Finding the biaxial strain in the (110) plane that gives YN (rock salt) a chosen volume per atom

The aim is to find the biaxial strain in the (110) plane at which YN (rock salt) has a volume per atom of 14.54 Å³, to within 0.03 Å³. Each trial setting is calculated with SOGGA using VASP. Runs are available at -1.6, -0.8, 0, +0.8 and +1.6 % and at no other settings.

A first calculation at -0.8 % returns 14.05 Å³. The value obtained so far is too low. Since stretching a crystal usually gives it more volume, the next run uses +0.8 %, which gives 14.39 Å³. The linear estimate from the last two runs is about +1.51 %. The nearest setting we can use is +1.6 %, and it gives 14.56 Å³. This is within the tolerance, so the search is complete.